The question considered is which of 11 films that contain tellurium reaches a band gap of 0.572 eV, with a tolerance of 0.060 eV. The band gap is computed candidate by candidate, with LDA in the unnamed plane-wave code.

Values of mean nearest-neighbour distance from earlier calculations are available for all candidates and are shown here.

```
candidate             crystal structure                     film  mean nearest-neighbour distance (Å)
ZnHg2Te3(010)                      Imm2                   20.0 Å                                2.653
Te5Se(100)                           C2                    5.9 Å                                2.880
CdPbTe2(11-20)                     R-3m                    4.4 Å                                2.803
YBiTeO2(100)                       I4mm                    3.9 Å                                2.288
Zn5Be15Te2S18(11-20)                  –   9 Å, Te at the surface                                2.076
Be2Cd2HgTe5(11-20)                  R3m                    8.6 Å                                2.556
ZnHg2Te2S(010)                        –   13 Å, S at the surface                                2.513
ZnHg2Te2Se(010)                       –  13 Å, Se at the surface                                2.567
Zn2CdHg2Te5(010)                     Cm                    8.8 Å                                2.635
CdSnTe2(11-20)                     R-3m                    8.6 Å                                2.835
AlAgTe2(110)                      I-42d                    8.8 Å                                2.597
```

The choice of candidate is guided by earlier results for films that contain tellurium: where the mean nearest-neighbour distance is larger, the band gap is mostly smaller.

The first calculation, for Zn5Be15Te2S18(11-20), yields 2.217 eV. As the result exceeds the target, the next candidate should have a larger mean nearest-neighbour distance. ZnHg2Te3(010), with 2.653 Å, yields 0.340 eV. The straight line through the two most recent results reaches the target at a mean nearest-neighbour distance of about 2.582 Å. ZnHg2Te2Se(010), whose mean nearest-neighbour distance of 2.567 Å is nearest, yields 0.366 eV. Too low, so the search moves to a smaller mean nearest-neighbour distance. Be2Cd2HgTe5(11-20), with 2.556 Å, gives 1.435 eV. After four runs, the search is complete and has not found the wanted crystal. The interval from 2.556 Å to 2.567 Å is where its mean nearest-neighbour distance is expected to lie, judging by the results so far and the search rule, yet no remaining candidate falls inside it. The value closest to the aim of 0.572 eV was 0.366 eV, obtained for ZnHg2Te2Se(010).